# A target elastic constant C13 among crystals of four elements

The task is to pick, from 12 crystals of four elements, one with an elastic constant C13 of 26 GPa, allowing 2 GPa either way. The elastic constant C13 of each candidate is calculated with SevenNet-0+D3(BJ) in SevenNet, one at a time.

The table below lists the formation energy for each candidate, taken from earlier calculations.

```
candidate    structure  formation energy (eV/atom)
Mg2HfSiO6           R3                       -3.02
ZrTiSe2S2         P3m1                       -1.36
LaTaSi2O8        I-4m2                       -2.93
ScSb3Te3Se3        R3m                       -0.56
La2YAlO6           R-3                       -3.45
AlGa3In2Sb6       P3m1                       -0.06
AlGaIn2Se6       P-6m2                       -0.51
SrZnNF          P4/nmm                       -1.64
Mg2GaAgSe4       I-42m                       -0.81
Ba2AgSbO6         I4/m                       -1.81
Al4GaSb2P3         R3m                       -0.30
LuTlAsCl           R3m                       -1.25
```

Earlier results for crystals of four elements show that those with a higher formation energy mostly have a lower elastic constant C13. We used this to guide our choice of candidates.

Our first choice is Mg2HfSiO6, with a calculated elastic constant C13 of 79 GPa. That lies above the target, so we move to LuTlAsCl, which has a higher formation energy of -1.25 eV/atom. The calculation gives 25 GPa. This is the crystal we were looking for, so the search ends here after two runs.